For LuAlO3 (Imma), the shear strain between [100] and [010] that brings the band gap to 7.24 eV within 0.01 eV was sought through calculations with PBE0@PBE in GPAW. The structures used had been relaxed beforehand with r2SCAN. No settings other than 0, +1.5, +3 and +4.5 % can be used in the calculations.

The search was begun at 0 %, where 7.11 eV was obtained. With the first run placed at the end of the range and its value found to be too low, the settings on one side were excluded. The calculation at +3 % followed and gave 7.16 eV. Since the last step approached the target without reaching it, the setting was moved further, to +4.5 %, yielding 7.24 eV. This result is within the tolerance, so the search was concluded.